CaCdBr4 (single layer): setting the lattice parameter a by share of Ca replaced by Sr

For CaCdBr4 (single layer), the question is which share of Ca replaced by Sr gives a lattice parameter a of 4.2436 Å, to within 0.0070 Å. It is answered with PBE calculations in CP2K 2026.2. No settings other than 0, 25, 50, 75 and 100 % are available for calculation.

First run: 4.1674 Å at 0 %. An extreme setting was tried first and gave too low a value. The remaining options all lie on one side, so 25 % comes next: 4.2056 Å. By a linear estimate the target lies at about 50 %. The nearest setting is 50 %, and it returns 4.2485 Å. That meets the target of 4.2436 Å within the tolerance, and the search stops after three runs.